Among 11 crystals of space group P4/mmm, one with a density of 2.4 g/cm³, within 0.4 g/cm³, was sought. Candidates were calculated one after another with PBEsol in VASP.

The table below gives the known mean atomic mass of every candidate.

| candidate | mean atomic mass (u) |
|---|---|
| FeRuBi2O6 | 67 |
| Cs2LiInCl6 | 60 |
| FePdPt2 | 138 |
| HfTaC2 | 96 |
| LiHf2AlO6 | 49 |
| MnGa2Fe | 63 |
| MgNiO2 | 29 |
| Ca2MnZnO6 | 30 |
| Ti2SnPbO6 | 52 |
| Ni3PtSi4 | 60 |
| Na2ClF | 25 |

For crystals of space group P4/mmm, earlier results indicated that the density was mostly higher when the mean atomic mass was higher. Candidates were picked on that basis.

1. Candidate 1, HfTaC2, gave a density of 13.8 g/cm³.
2. Since the value exceeded the target, Na2ClF was chosen for its lower mean atomic mass of 25 u. Its result was 2.3 g/cm³.

This crystal met the target, so the search stopped here.